# Finding a wanted ionisation energy among films with (11-20) faces

Among 12 films with (11-20) faces, one with an ionisation energy of 5.69 eV is sought. The tolerance is 0.07 eV. Candidates are calculated one after the other with PBE in the unnamed plane-wave code.

The band gap of every candidate is known from earlier calculations. It is listed below.

```
candidate           crystal structure                    film  band gap (eV)
GaInSb2(11-20)                   P3m1                   9.1 Å            0.9
MgBe3O4(11-20)                   P3m1                   5.7 Å            4.1
Al8SiGeC4(11-20)                    –  7 Å, Ge at the surface            0.3
Al2Ga3Sb5(11-20)                    –  9 Å, Sb at the surface            0.7
MgCdTe2(11-20)                    R3m                  13.9 Å            1.7
Ga2SbP(11-20)                     R3m                   8.3 Å            0.9
MgZnO2(11-20)                    P3m1                   9.9 Å            2.1
Li4CdP2(11-20)                   R-3m                   6.6 Å            0.9
Mg2Hg2SeS3(11-20)                 R3m                   4.2 Å            2.4
MgS2(11-20)                      R-3m                  10.0 Å            1.0
AlN(11-20)                   wurtzite                   7.8 Å            2.7
Cd2Hg2Te3Se(11-20)                R3m                   4.6 Å            1.5
```

The candidates are films with (11-20) faces. For such films with (11-20) faces, earlier results link a larger band gap with a higher ionisation energy in most cases. The choice relies on this link.

A first calculation for GaInSb2(11-20) gives 4.76 eV. The result is too low. Next comes Mg2Hg2SeS3(11-20), with a larger band gap of 2.4 eV. Its value is 6.04 eV. A linear estimate from the last two results points to a band gap near 2.0 eV. The closest candidate left is MgZnO2(11-20), with 2.1 eV. Its result is 5.72 eV. The match is found. The search ends here, after three runs.